## In-plane stress of WMo (Cmmm) as a function of biaxial strain in the (010) plane

The biaxial strain in the (010) plane giving WMo (Cmmm) an in-plane stress of -4.29 GPa (within 0.90 GPa) is sought. Each run uses PET-OMat-S in UPET. Runs are available only at -2, -1, +1 and +2 %.

Start at +2 %. Result: 8.40 GPa.

Value so far is too high. Since more stretching needs more tensile stress, the next setting is +1 %, which gives 4.41 GPa.

Estimate by straight line: -1.2 %. Next run at -1 %: -4.84 GPa.

The result is close enough to -4.29 GPa. Search ends.